We searched among 9 films with (11-20) faces for one with an ionisation energy of 5.60 eV, within 0.07 eV, calculating the ionisation energy of one candidate at a time with r2SCAN in VASP.

Before the search, we gathered the band gap of each candidate from earlier calculations:

\begin{tabular}{lrrr}
\hline
candidate & crystal structure & film & band gap (eV) \\
\hline
InBSb2(11-20) & P3m1 & 8.1 Å & 0.4 \\
InBP2(11-20) & P3m1 & 7.2 Å & 0.9 \\
MgZnTe2(11-20) & P3m1 & 8.8 Å & 2.8 \\
LaAlO3(11-20) & R-3c & 8.0 Å & 4.3 \\
Al4GaSb2As3(11-20) & R3m & 4.2 Å & 2.0 \\
ScAlO3(11-20) & R3c & 7.6 Å & 4.3 \\
ZrSiC2(11-20) & R3m & 8.2 Å & 0.9 \\
In2AsP(11-20) & R3m & 4.2 Å & 2.0 \\
Al2SbP(11-20) & P3m1 & 6.1 Å & 0.8 \\
\hline
\end{tabular}

Earlier data on films with (11-20) faces showed a larger band gap mostly paired with a higher ionisation energy. The next candidate was chosen with this in mind. A first run was made for ZrSiC2(11-20), giving 3.70 eV. The value lay below the target, so the search moved to a larger band gap. For LaAlO3(11-20), with 4.3 eV, the calculation gave 6.38 eV. Being too high, the result led to the choice of MgZnTe2(11-20), a crystal with a smaller band gap of 2.8 eV, which yielded 5.87 eV. The last value exceeded the target, so Al4GaSb2As3(11-20), with its smaller band gap of 2.0 eV, was calculated next, giving 5.63 eV. The value was close enough to 5.60 eV, and the search stopped with this crystal.